Ionisation energy as the selection criterion among films that contain oxygen

Among 13 films that contain oxygen, one with an ionisation energy of 5.26 eV, within 0.09 eV, was sought. Candidates were calculated one after another with PBE in VASP. All structures were taken from prior relaxations with LDA. Values of band gap for all candidates were available from earlier calculations and are tabulated below.

<table>
<tr><th>candidate</th><th>crystal structure</th><th>film</th><th>band gap (eV)</th></tr>
<tr><td>MgO(110)</td><td>–</td><td>8 Å, Mg at the surface</td><td>2.878</td></tr>
<tr><td>ZrO2(010)</td><td>P2_1/c</td><td>10.4 Å</td><td>1.919</td></tr>
<tr><td>Mg3Cd2O5(110)</td><td>–</td><td>8 Å, Cd at the surface</td><td>0.955</td></tr>
<tr><td>NbBO4(110)</td><td>I4_1/amd</td><td>8.7 Å</td><td>2.829</td></tr>
<tr><td>NaNbO3(11-20)</td><td>R3c</td><td>10.8 Å</td><td>2.661</td></tr>
<tr><td>MgV2O6(110)</td><td>C2/m</td><td>12.7 Å</td><td>2.541</td></tr>
<tr><td>AlGaO3(001)</td><td>C2/m</td><td>11.0 Å</td><td>1.653</td></tr>
<tr><td>Al2CO(11-20)</td><td>P-6m2</td><td>6.9 Å</td><td>2.375</td></tr>
<tr><td>LiAsO3(11-20)</td><td>R-3</td><td>9.6 Å</td><td>2.953</td></tr>
<tr><td>HfTiO4(100)</td><td>I-4m2</td><td>3.9 Å</td><td>3.771</td></tr>
<tr><td>In2O3(0001)</td><td>R-3c</td><td>4.8 Å</td><td>1.284</td></tr>
<tr><td>ZnO(100)</td><td>P4_2/mnm</td><td>8.3 Å</td><td>1.164</td></tr>
<tr><td>MgGeO3(11-20)</td><td>R-3</td><td>7.4 Å</td><td>2.801</td></tr>
</table>

The choice of candidates followed a trend seen in earlier results for films that contain oxygen: where the band gap was larger, the ionisation energy was mostly higher as well. The first calculation, for NbBO4(110), returned 7.83 eV. Too high. A smaller band gap was sought, and ZnO(100), at 1.164 eV, gave 5.43 eV. A linear estimate from the last two results placed the target near a band gap of 1.046 eV. The closest candidate left was Mg3Cd2O5(110), at 0.955 eV, which gave 5.23 eV. It matched 5.26 eV within the tolerance, which identified it as the crystal looked for. The search took three runs.